To find which of 12 crystals that contain oxygen has a minimum direct gap of 5.169 eV within 0.200 eV, candidates are calculated singly with PBE+D3 in GPAW 26.7.0. The crystal structures were relaxed beforehand with PBE. The candidates and their known mean atomic masses are:

| candidate | structure | mean atomic mass (u) |
|---|---|---|
| SiO2 | P3_121 | 20 |
| AlGaO3 | Cm | 29 |
| Si2GeO6 | C222 | 25 |
| MgZnAl4O8 | F-43m | 23 |
| ZnO | wurtzite | 41 |
| Si2GeSn3O12 | P1 | 38 |
| BaSnP2O8 | C2/m | 37 |
| La2LuAl3O9 | Cmmm | 45 |
| BeO | rock salt | 13 |
| Mg4SiSnO8 | P2/m | 27 |
| LiH2ClO | Cmcm | 12 |
| Hg3Cl2O2 | P2_1/c | 101 |

Earlier data on crystals that contain oxygen show that the minimum direct gap is mostly smaller where the mean atomic mass is higher. This holds for crystals that contain oxygen and directs the search.

The search starts with SiO2 (P3_121), which gives 6.067 eV. With the value too high, the next candidate is Mg4SiSnO8, with a higher mean atomic mass (27 u). It yields 3.388 eV. A linear estimate from the last two results gives a mean atomic mass of about 22 u. Of the remaining candidates, MgZnAl4O8 (23 u) is closest. It yields 4.316 eV. Closest result: MgZnAl4O8, with 4.316 eV. According to the results and the search rule, the wanted mean atomic mass lies between 20 u and 23 u. None of the untried candidates has a value there.